For TiFe (CsCl type), the Drude plasma energy is to be brought to 3.926 eV within 0.010 eV by choosing the pressure. Runs use PW91 in VASP. No setting other than 0, 2, 4 and 8 GPa can be run.

At 4 GPa, the first calculation gives 3.812 eV. That is too low, and one run does not show which way to go. A second run at 2 GPa gives 3.759 eV.

On a linear estimate the target lies at about 8.3 GPa. The nearest setting that can be used is 8 GPa. It gives 3.926 eV. 8 GPa is the answer, with 3.926 eV. In total the search used three runs.